# Finding the pressure at which Al4Te2SeS (P3m1) reaches the wanted density

At what pressure does the density of Al4Te2SeS (P3m1) come to 3.935 g/cm³, within 0.010 g/cm³? The runs below, done with LDA in GPAW, answer this. Keep in mind that we can run it at 0, 0.5, 1 and 2 GPa, and at no other setting.

The first run was at 0 GPa, with a result of 3.809 g/cm³. The value so far is too low. Since pressure raises the density, the next setting belongs on the side that corrects this, so I tried 1 GPa, which gives 3.929 g/cm³. That meets the target within the tolerance, so there was no need to go further. In all, the search used two runs.